Which of 13 crystals that contain vanadium has a mean nearest-neighbour distance of 1.97 Å, within 0.01 Å? We calculated the mean nearest-neighbour distance for one candidate at a time with PBE+D3(BJ) in GPAW 26.7.0.

For all candidates the mean atomic mass is already available:

| candidate | mean atomic mass (u) |
|---|---|
| VOF (Pmmn) | 29 |
| YVSe4 (P-6m2) | 76 |
| VMoSe2S2 (P3m1) | 61 |
| VMo3S8 (P-6m2) | 50 |
| VReS4 (P-3m1) | 61 |
| VGeSe4 (P-3m1) | 73 |
| VReS4 (P-6m2) | 61 |
| VWSe2S2 (P-6m2) | 76 |
| VMo3Se8 (Pmm2) | 81 |
| VSn2Se6 (P-3m1) | 85 |
| VWMo2Te8 (Pm) | 121 |
| VPtSe3S (Pm) | 86 |
| TiVS4 (P-3m1) | 38 |

The choice is guided by earlier results for crystals that contain vanadium: in these, a higher mean atomic mass usually comes with a larger mean nearest-neighbour distance.

For TiVS4, the first candidate, the mean nearest-neighbour distance is 2.38 Å. That is too high, so next is a crystal with a lower mean atomic mass: VOF, at 29 u. It gives 1.97 Å. So this is the one, and the search is complete after two runs.